Which share of Cd replaced by Mg gives ZnCd4Se2S3 (Imm2) a band gap of 1.51 eV, to within 0.08 eV? We find out by calculating with PBEsol in VASP. We can only run calculations at 0, 37.5, 50, 87.5 and 100 %, so those are the settings we have to work with.

Our first try is at 100 %, and it comes out at 2.38 eV. Starting at an end of the range, we get a value that is too high. That leaves one direction to search in. 50 % comes next and gives 1.48 eV. This one lands close enough to 1.51 eV, inside the tolerance, and the search ends. If we interpolate between the runs, we hit exactly 1.51 eV at about 51.7 %.